### The mean nearest-neighbour distance of PbS (rock salt) as a function of biaxial strain in the (001) plane

At what biaxial strain in the (001) plane is the mean nearest-neighbour distance of PbS (rock salt) equal to 2.9567 Å, within 0.0010 Å? We settle this with r2SCAN calculations in GPAW. Only the settings 0, +1.2, +2.4 and +3.6 % can actually be computed here.

We start at 0 % and get 2.9837 Å. We started at the edge of the range and landed too high. From here the search can only go one way, so we try +1.2 %. This gives 2.9748 Å. From a linear estimate, the target should lie near +3.6 %. The closest setting available is +3.6 %, giving 2.9574 Å. This lands close enough to 2.9567 Å, and we stop.